### A search among crystals of two elements for a given bulk modulus

Which of 12 crystals of two elements has a bulk modulus of 220 GPa, within 9 GPa? The bulk modulus is calculated with r2SCAN in the unnamed plane-wave code, one candidate at a time.

Earlier calculations give the following values of volume per atom for the candidates.

```json
[
  {"candidate": "Nb2O5 (C2/m)", "volume per atom (Å³)": 14.02},
  {"candidate": "BiTe (R-3m)", "volume per atom (Å³)": 33.33},
  {"candidate": "RbAu (CsCl type)", "volume per atom (Å³)": 34.41},
  {"candidate": "RuO2 (rutile)", "volume per atom (Å³)": 10.39},
  {"candidate": "Ta2H (C222)", "volume per atom (Å³)": 12.90},
  {"candidate": "NaBr (rock salt)", "volume per atom (Å³)": 26.30},
  {"candidate": "BaS3 (P-42_1m)", "volume per atom (Å³)": 25.19},
  {"candidate": "YCu (CsCl type)", "volume per atom (Å³)": 20.76},
  {"candidate": "HfO2 (P4_2/mnm)", "volume per atom (Å³)": 12.57},
  {"candidate": "Li2S (antifluorite)", "volume per atom (Å³)": 15.35},
  {"candidate": "ZrSi2 (Cmcm)", "volume per atom (Å³)": 16.75},
  {"candidate": "VO2 (rutile)", "volume per atom (Å³)": 9.72}
]
```

As a guide, earlier data on crystals of two elements show that the bulk modulus is mostly lower for those whose volume per atom is larger.

The search starts with BaS3, which gives 38 GPa. Since the value falls short of the target, a crystal with a smaller volume per atom is chosen next. This is RuO2, at 10.39 Å³, which gives 280 GPa. A linear estimate based on the last two results points to a volume per atom of about 14.06 Å³, and Nb2O5, the nearest remaining candidate at 14.02 Å³, yields 153 GPa. Drawing a straight line through the two latest results gives a volume per atom of roughly 12.10 Å³. Among the candidates left, HfO2 (12.57 Å³) is closest and gives 224 GPa. HfO2 meets the target with 224 GPa, after four runs.